At what biaxial strain in the (001) plane does the density of LuScTa2O8 (P2) come to 8.28 g/cm³, give or take 0.01 g/cm³? This search answers the question with MACE-MPA-0+D3(BJ) calculations run in MACE. Runs are available at -2.25, -1.5, -0.75 and 0 % and at no other settings.

Starting at 0 %, we get a result of 8.13 g/cm³. The value obtained so far is too low. Since stretching a crystal usually lowers its density, the next run uses -1.5 %, which gives 8.28 g/cm³. With this result inside the tolerance, we stop after two runs.